Picking one of the crystals that contain indium by its minimum direct gap

The question was which of 13 crystals that contain indium had a minimum direct gap of 1.452 eV, within 0.090 eV. We calculated the minimum direct gap one candidate at a time, with r2SCAN in VASP. The crystal structures had been relaxed with PBEsol before these calculations. For each candidate, the mean atomic mass was known in advance. The table gives it.

| candidate | structure | mean atomic mass (u) |
|---|---|---|
| InTlS2 | R-3m | 96 |
| Al2GaInO6 | P-3m1 | 33 |
| AlIn4AsP4 | Imm2 | 69 |
| Al5InSb6 | P3m1 | 82 |
| YAl3In2N6 | Cm | 40 |
| InB2N3 | P3m1 | 30 |
| ZnIn2Te2Se2 | C2 | 101 |
| In2TlP3 | P3m1 | 88 |
| AlInCdO4 | R3m | 45 |
| LuGa2InO6 | P-3m1 | 53 |
| Al2InAs3 | P3m1 | 66 |
| Ga2InP3 | P3m1 | 58 |
| In4Te2SeS | Cm | 103 |

The choice followed earlier results for crystals that contain indium. In these, the minimum direct gap was mostly smaller where the mean atomic mass was higher.

The first candidate was AlIn4AsP4. Its minimum direct gap came out as 1.285 eV. This was too low. We picked Al2InAs3, with a lower mean atomic mass of 66 u. The result was 1.390 eV. That result lay within the tolerance. This was the crystal looked for, found after two runs.